A crystal with a chosen band gap among crystals that contain zirconium

You wanted to know which of the 12 crystals that contain zirconium has a band gap of 2.862 eV, within 0.200 eV. Since the band gap has to be calculated for one candidate at a time, I ran them one after another with r2SCAN in GPAW. Below is a table of the candidates with their mean atomic mass, known in advance.

\begin{tabular}{lrr}
\hline
candidate & structure & mean atomic mass (u) \\
\hline
SrCaZr2O6 & I-42m & 40.6 \\
Ba3ZrTi2O9 & Pmm2 & 49.5 \\
ZrHfCN & R3m & 73.9 \\
Zr2HfSiC4 & P3m1 & 54.6 \\
Sr2ZrHfP4 & Cmmm & 71.1 \\
Zr3O & P6\_322 & 72.4 \\
ZrTa2Si6 & C222 & 69.1 \\
Zr2HfTiO8 & Cmmm & 44.7 \\
ZrSiGe2O8 & Cmmm & 32.7 \\
Cs2ZrI3Br3 & R3m & 108.6 \\
ZrHf3O8 & Immm & 62.9 \\
Sr3Zr3In2C2 & P-4m2 & 79.0 \\
\hline
\end{tabular}

Since earlier results for crystals that contain zirconium show that a higher mean atomic mass mostly comes with a smaller band gap, I let this guide the choice.

To begin with I took Zr2HfSiC4, which gave 1.305 eV. The value fell short, so I went on to ZrSiGe2O8, whose mean atomic mass of 32.7 u is lower. It came out at 2.823 eV. That matches 2.862 eV, so this crystal is the one the search was after.